**Setting pressure to obtain a target volume per atom for BaSrZr2O6 (P4/mmm)**

At which pressure would the volume per atom of BaSrZr2O6 (P4/mmm) come to 14.507 Å³, within 0.030 Å³? This was determined by PET-OMat-S calculations in UPET. Only the settings 0, 2, 4, 6 and 8 GPa were available for the runs.

A first calculation was made at 0 GPa. The result was 14.858 Å³. The current value was too high, and pressure lowers the volume per atom. Accordingly, 4 GPa was chosen as the next setting. Its run gave 14.488 Å³.

With 14.488 Å³ at 4 GPa, the target was met. In total, two runs were made. By interpolation, 14.507 Å³ exactly would lie at about 3.79 GPa.